## A crystal with a given net spin moment per atom among films that contain cobalt

Among 8 films that contain cobalt, we look for one with a net spin moment per atom of 1.11 μB, to within 0.07 μB. Candidates are calculated one after another with PW91 in VASP 6.6.1. Before these calculations, all structures were relaxed with a different method, PBE. Previous calculations supply the density of states near the Fermi level for all candidates. They are collected in the following table.

| candidate | crystal structure | film | DOS within 0.2 eV of the Fermi level (states/eV per atom) |
|---|---|---|---|
| Fe2Co5(100) | – | 8 Å, Fe at the surface | 1.27 |
| TiMnCo2(110) | Heusler | 6.2 Å | 0.93 |
| VCo2Si(110) | Heusler | 8.0 Å | 0.85 |
| ScTaCo2(110) | P4/mmm | 13.1 Å | 0.95 |
| FeCo(010) | P2_1/m | 16.0 Å | 0.98 |
| Co5Ni2(001) | – | 12 Å, Ni at the surface | 1.31 |
| Co5Cu2(001) | – | 12 Å, Cu at the surface | 1.08 |
| FeCo5Ru(100) | – | 8 Å, Ru at the surface | 1.45 |

The choice of candidate rests on a trend from earlier results for films that contain cobalt. Those with a higher density of states near the Fermi level mostly show a larger net spin moment per atom. The first candidate is ScTaCo2(110), with a net spin moment per atom of 0.00 μB. Too low, so we move to a higher density of states near the Fermi level. For Fe2Co5(100), with 1.27 states/eV per atom, the result is 1.99 μB. A straight line through the last two results puts the target at a density of states near the Fermi level of about 1.13 states/eV per atom. Of the remaining candidates, Co5Cu2(001) comes nearest, at 1.08 states/eV per atom, and gives 1.15 μB. The match is within the tolerance, so the search over crystals is complete.